This entry tracks a search over strain along [110] under uniaxial stress for CaO (rock salt). The target is a transverse strain of 0.54 % within 0.05 %, and each run uses PBEsol in Quantum ESPRESSO 7.5. Only -2.4, -1.2, +1.2 and +2.4 % are available as settings for the runs.

At +2.4 %, the first calculation returns -0.52 %. Current result is too low, and a crystal that is stretched in one direction usually shrinks across it. That points to -1.2 %, which comes out at 0.27 %. Drawing a straight line through the two latest results puts the target at about -2.4 %, so -2.4 % is used as the nearest available setting. Result: 0.54 %. That is within tolerance, so the search stops here.